Calculations with PBEsol in VASP 6.6.1 were made, one candidate at a time, to find which of 15 crystals of space group Pmm2 that contain ruthenium had a maximum atomic spin moment of 1.582 μB within 0.050 μB.

Earlier calculations had already given the volume per atom of every candidate. These values are listed below.

<table>
<tr><th>candidate</th><th>volume per atom (Å³)</th></tr>
<tr><td>Al5Ag2IrRu</td><td>18.0</td></tr>
<tr><td>Co6PdRu</td><td>11.4</td></tr>
<tr><td>CoRu</td><td>11.8</td></tr>
<tr><td>Co2Ni3PdRu2</td><td>11.7</td></tr>
<tr><td>Al5Ni2AgRu</td><td>15.8</td></tr>
<tr><td>TaCo5CuRu</td><td>11.7</td></tr>
<tr><td>TaRuSn2O6</td><td>12.8</td></tr>
<tr><td>Al5Ni2IrRu</td><td>15.7</td></tr>
<tr><td>TaAlCo5Ru</td><td>11.6</td></tr>
<tr><td>Co3Ni2Ru3</td><td>11.4</td></tr>
<tr><td>Co6NiRu</td><td>10.7</td></tr>
<tr><td>Al5CoNi2Ru</td><td>14.8</td></tr>
<tr><td>Fe2CoPt2Ru3</td><td>12.9</td></tr>
<tr><td>Co6RhRu</td><td>11.2</td></tr>
<tr><td>TaRuPb2O6</td><td>12.8</td></tr>
</table>

Previous results for crystals of space group Pmm2 that contain ruthenium indicated that the maximum atomic spin moment mostly fell as the volume per atom rose, those with a larger volume per atom having a smaller maximum atomic spin moment. The search followed this. The calculation for Al5CoNi2Ru, taken first, gave 0.982 μB. This was too low, so a crystal with a smaller volume per atom came next: TaRuSn2O6, whose volume per atom was 12.8 Å³. It gave 0.475 μB. Against the rule of thumb, TaRuSn2O6 took the result further from the target. The volume per atom was clearly not the only factor, and the search continued. Being too low, the result pointed to a smaller volume per atom. Co6NiRu (10.7 Å³) was calculated next and gave 1.628 μB. This was the crystal that was sought, and the search stopped after three runs.